### Finding a crystal with a given net spin moment per atom among crystals of space group Pmm2

The aim is to identify, among 13 crystals of space group Pmm2, one with a net spin moment per atom of 0.34 μB (within 0.05 μB), calculating candidates one after another with PBEsol in VASP. Earlier calculations provide the density of states near the Fermi level of each candidate, as given in the table below.

| candidate | DOS within 0.2 eV of the Fermi level (states/eV per atom) |
|---|---|
| Fe2CoCu3Pt2 | 0.710 |
| MnCoNiPd | 0.862 |
| CsTiSeO | 0.502 |
| FeCo2Pt | 0.912 |
| Al5Ni2IrRu | 0.732 |
| FeNi | 0.875 |
| MnFeNi3Pd3 | 0.720 |
| Fe2Ni4PtIr | 1.022 |
| MnPdS2 | 0.507 |
| Co6CuPd | 0.967 |
| FeCo2Ni | 0.945 |
| MgVPBr | 0.669 |
| Fe2CoNi4Pt | 0.691 |

For crystals of space group Pmm2, earlier results indicate that the net spin moment per atom is mostly larger where the density of states near the Fermi level is higher. This relation was used to choose candidates. To begin, MnFeNi3Pd3 is taken, giving a net spin moment per atom of 1.20 μB. As the value is above the target, CsTiSeO is chosen next for its lower density of states near the Fermi level of 0.502 states/eV per atom, and it gives 0.25 μB. The linear estimate based on the last two results is a density of states near the Fermi level of about 0.523 states/eV per atom. Of the candidates not yet calculated, MnPdS2 (0.507 states/eV per atom) lies nearest and yields 0.89 μB. Based on the results so far and the rule guiding the search, the sought crystal should have a density of states near the Fermi level between 0.502 states/eV per atom and 0.507 states/eV per atom. None of the untried candidates falls in this interval, so the search ended without a match after three runs. The closest result was that of CsTiSeO, at 0.25 μB.